### A search over the biaxial strain in the (010) plane for a target volume per atom of Mn5Ir2Mo (Amm2)

At which biaxial strain in the (010) plane does Mn5Ir2Mo (Amm2) attain a volume per atom of 12.196 Å³ within 0.030 Å³? I address this question with PBEsol in GPAW. I could only run calculations at -1.6, -0.8, 0, +0.8 and +1.6 %, so the answer is restricted to these settings.

The initial run at 0 % gives a value of 12.005 Å³.

At this point my result was too low. It is known that stretching a crystal usually gives it more volume, so the next setting I chose was +0.8 %, and it yielded 12.131 Å³.

Since the previous step went the right way but not far enough, the next run is at +1.6 %. The result is 12.263 Å³.

I end this search without a suitable setting. The target of 12.196 Å³ falls between the results of the neighbouring settings +0.8 % and +1.6 %, and both lie outside the tolerance. The better of them is +0.8 %, giving 12.131 Å³. A straight-line estimate between them puts the target near +1.19 %.